To identify which of 14 germanium-doped crystals reaches a substitution energy of 2.780 eV, within 0.100 eV, the candidates are calculated in turn with PBE in VASP 6.6.1.

The candidates are listed below together with their change in volume per atom, taken from earlier calculations.

| candidate | crystal structure | defect | change in volume (%) |
|---|---|---|---|
| ScAlAs2 | R-3m | Ge-doped, cell of 28 atoms | 1.251 |
| Ga4PN3 | P3m1 | Ge-doped, cell of 32 atoms | 0.422 |
| Al2GaN3 | Cm | Ge-doped, cell of 24 atoms | 2.425 |
| Al3GaSb2As2 | Fmm2 | Ge-doped, cell of 32 atoms | 0.695 |
| ScAlN2 | C2/m | Ge-doped, cell of 24 atoms | 1.327 |
| InCuO2 | R-3m | Ge-doped, cell of 28 atoms | -2.033 |
| Al3GaO6 | R-3 | Ge-doped, cell of 40 atoms | 1.339 |
| Al2AsP | P3m1 | Ge-doped, +1.2% biaxial strain in the (0001) plane, cell of 36 atoms | 0.507 |
| LiP5 | Pna2_1 | Ge-doped, cell of 24 atoms | 1.120 |
| ZnAl2Se4 | I-4 | Ge-doped, cell of 35 atoms | 0.803 |
| InPt5P | P4/mmm | Ge-doped, cell of 28 atoms | 0.938 |
| BaRu2As2 | I4/mmm | Ge-doped, cell of 25 atoms | -0.182 |
| AlInAs2 | R3m | Ge-doped, −1.2% biaxial strain in the (0001) plane, cell of 28 atoms | 0.196 |
| AlIn3BiSb3 | R3m | Ge-doped, cell of 32 atoms | 0.650 |

For germanium-doped crystals, a larger change in volume per atom has mostly been found together with a higher substitution energy. The next candidate is chosen on this basis.

1. The search starts with Ge-doped LiP5, giving 1.032 eV.
2. The value lies below the target. The next candidate, Ge-doped Al2GaN3, has a larger change in volume per atom (2.425 %) and yields 4.547 eV.
3. The last two results, joined by a straight line, suggest a change in volume per atom of about 1.769 %. Among those left, Ge-doped Al3GaO6 (1.339 %) is closest, and it gives 2.747 eV.

This crystal matches the target of 2.780 eV, and the search is stopped.